The strain along [11-20] under uniaxial stress that brings the transverse strain of InMo3Se3 (P6_3/m) to -0.4 % ± 0.1 % is sought, using PBE in VASP. The answer must come from runs at -3, -1.5, +1.5 and +3 %, since these are the only settings that can be computed.

A first calculation at -3 % yields 0.9 %.

A crystal that is stretched in one direction usually shrinks across it. As the value is too high, +1.5 % is the next setting to try. It gives -0.4 %.

The target is met within the tolerance, which ends the search.